## The in-plane stress of SrLaGaO4 (I4mm) as a function of biaxial strain in the (110) plane

We seek the biaxial strain in the (110) plane for which the calculated in-plane stress of SrLaGaO4 (I4mm) equals −3.322 GPa within 0.500 GPa. All runs use PET-OMat-S+D3(BJ) in UPET 0.3.1. Calculations are available only at the following settings: -1.5, -0.75, +0.75 and +1.5 %.

We begin at −0.75 %, which yields −2.074 GPa. The value so far is too high. Since more stretching needs more tensile stress, the next setting is −1.5 %, which gives −4.325 GPa. Thus no setting qualifies. The target of −3.322 GPa is bracketed by −1.5 % and −0.75 %, adjacent in the list of settings, and both fall outside the tolerance. Closest: −1.5 %, with −4.325 GPa. Linear interpolation between the two results: about −1.17 %.